The task is to find the share of Al replaced by In at which Al6WO12 (R-3) has a band gap of 3.09 eV, within 0.06 eV. Calculations with PBEsol in VASP provide the answer. For this task, you pick your runs from 0, 33.3, 50, 83.3 and 100 % and from nothing else.

A first calculation at 100 % gives 2.01 eV. Since the first run sits at an end of the available range and falls short of the target, the search continues on the one side that is left. The next run uses 50 % and gives 2.79 eV. The last two runs, joined by a straight line, suggest about 31 %. The closest available choice is 33.3 %, and it yields 2.88 eV. The value moved toward the target but did not reach it. You continue to 0 % and get 3.12 eV. The value is within the tolerance, and the search ends after four runs.